At what share of Co replaced by Ir is the mean nearest-neighbour distance of Co3PdSi8 (Cmmm) equal to 2.4756 Å, within 0.0080 Å? We answer with MACE-MPA-0 runs in MACE. Runs are possible only at 0, 33.3, 66.7 and 100 %.

Run 1, at 33.3 %, gives 2.3314 Å. The value is below the target, but one point gives no direction. A second run at 66.7 % gives 2.3807 Å. The last step pointed the right way but stopped short. At 100 %, further on, the result is 2.4798 Å. Close enough to 2.4756 Å, within the tolerance. Done. Between the runs, an interpolation puts exactly 2.4756 Å at about 98.6 %.

For reference, all runs of this exercise are tabulated below in the order performed.

```
share replaced (%)  mean nearest-neighbour distance (Å)
33.3                                             2.3314
66.7                                             2.3807
100                                              2.4798
```